Which strain along [100] under uniaxial stress yields a volume per atom of 13.373 Å³ (within 0.010 Å³) for CoPtSi2 (Pmc2_1)? We answer with PBE calculations in VASP 6.6.1. Runs are possible at -2.4, -1.2, 0, +1.2 and +2.4 %, and at no other setting.

At +2.4 %, the first calculation yields 13.572 Å³. The current result is too high. We use the fact that stretching a crystal usually gives it more volume and choose 0 % as the next setting. This run gives 13.457 Å³.

The linear estimate from the last two runs points to about -1.8 %. We run at -1.2 %, the closest available setting, and obtain 13.411 Å³. A linear estimate puts the target at about -2.2 %. The closest available setting is -2.4 %, which yields 13.367 Å³. We accept this result, since it falls within the tolerance around the target 13.373 Å³. The search ends after four runs.